Crystals that contain lutetium: finding a crystal by its elastic constant C13

The question: which of 10 crystals that contain lutetium has an elastic constant C13 of 128 GPa, within 3 GPa? The elastic constant C13 is calculated with SevenNet-0 in SevenNet, for one candidate at a time.

Earlier calculations give the mean nearest-neighbour distance of each candidate. They are listed below.

<table>
<tr><th>candidate</th><th>mean nearest-neighbour distance (Å)</th></tr>
<tr><td>LuYO3 (P-3m1)</td><td>2.255</td></tr>
<tr><td>LaLuCO (R3m)</td><td>2.425</td></tr>
<tr><td>LuAsS4 (I4_1/amd)</td><td>2.303</td></tr>
<tr><td>LuSc3Al2Ga2O12 (R3)</td><td>1.958</td></tr>
<tr><td>Lu2GaInO6 (P-6m2)</td><td>2.071</td></tr>
<tr><td>LuScAl2O6 (P4/mmm)</td><td>1.985</td></tr>
<tr><td>Lu5Sc3Te (P-62m)</td><td>3.154</td></tr>
<tr><td>LuScO3 (P3m1)</td><td>2.158</td></tr>
<tr><td>LaLuO3 (P3m1)</td><td>2.283</td></tr>
<tr><td>LuTaSiGeO8 (I-4m2)</td><td>1.779</td></tr>
</table>

Among crystals that contain lutetium, a larger mean nearest-neighbour distance mostly goes with a lower elastic constant C13. We use this to choose the next candidate. First up is LaLuO3, with a result of 75 GPa. The value falls short. We choose LuTaSiGeO8 next, since its mean nearest-neighbour distance, 1.779 Å, is smaller. It gives 126 GPa. The search ends here. This crystal is the one.